Strain along [0001] under uniaxial stress needed for a given density in SiGe3C (R3m)

Target for SiGe3C (R3m): density of 4.719 g/cm³, tolerance 0.004 g/cm³. The setting varied is strain along [0001] under uniaxial stress. Calculations use PBEsol in SIESTA 5.4.2. Runs are possible only at -3, -2, -1 and 0 %.

The first calculation, at -3 %, returns 4.800 g/cm³. Current result: too high. Because stretching a crystal usually lowers its density, -1 % is the setting to try next. The run gives 4.747 g/cm³. The last two runs put the target at about +0.1 % on a straight line. The closest setting, 0 %, gives 4.720 g/cm³. This result is close enough to 4.719 g/cm³, and the search ends.